There are 11 films with (11-20) faces that contain sulfur. We need one with an ionisation energy of 6.5 eV within 0.1 eV. Each candidate is run separately with HSE06 in VASP 6.6.1. The input structures had already been relaxed using PBEsol.

The candidates and their band gap, as found in earlier calculations, are as follows.

```
candidate,crystal structure,film,band gap (eV)
SnPbTeS(11-20),R3m,8.6 Å,1.298
Zn3SeS2(11-20),P3m1,7.7 Å,3.460
Pb2SeS(11-20),R-3m,8.5 Å,1.786
Pb3SeS2(11-20),P-3m1,8.4 Å,1.832
Cd2SeS(11-20),P3m1,10.5 Å,2.518
Ge2TeS(11-20),R3m,4.0 Å,1.448
ZnS(11-20),wurtzite,7.6 Å,3.985
GaCuTeS(11-20),R3m,6.0 Å,1.093
MgSnCS(11-20),R3m,3.8 Å,1.631
Sc2CS(11-20),P3m1,5.6 Å,1.689
HgS(11-20),wurtzite,8.3 Å,1.805
```

Earlier results on films with (11-20) faces that contain sulfur are used here. In that group, the ionisation energy is mostly higher where the band gap is larger.

First candidate: MgSnCS(11-20). Its ionisation energy is 5.7 eV.

The result is below target. We move to a larger band gap and pick Cd2SeS(11-20) (2.518 eV). Result: 6.5 eV.

This is the crystal that was looked for. The search ends after two runs.